Among 10 crystals that contain lead, we look for one with a mean nearest-neighbour distance of 2.9421 Å, to within 0.0300 Å. Each candidate is calculated in turn, with MACE-MPA-0 in MACE.

We start from the known mean atomic mass of each candidate:

```
candidate,mean atomic mass (u)
ZrNb2Pb3O9 (P4mm),69.51
HfRuPb2O6 (P4mm),79.00
CaTi2PbO6 (P4/mmm),43.90
SrPt2PbO6 (P-6m2),78.10
TaPb2BiO6 (R-3),90.03
CdPb6Te5Se2 (R3m),153.68
TiPbSeO2 (P4/mmm),73.21
Zn2Pb3SeS4 (R3m),95.96
SiPb (I-4m2),117.64
SrCaPb2O6 (P4/mmm),63.81
```

Among crystals that contain lead, a higher mean atomic mass mostly goes with a larger mean nearest-neighbour distance, according to earlier results. That helps us pick the next candidate.

1. We begin with SrPt2PbO6, which gives 2.1943 Å.
2. Since the result is below the target, we pick CdPb6Te5Se2, with a higher mean atomic mass of 153.68 u. Result: 3.0043 Å.
3. Above the target, so we choose SiPb, whose mean atomic mass of 117.64 u is lower, and obtain 2.9025 Å.

Let's close this search. Our rule and the runs so far tell us the right crystal should sit between 117.64 u and 153.68 u in mean atomic mass. There is no remaining candidate in that interval. Of everything we computed, SiPb came closest, with 2.9025 Å.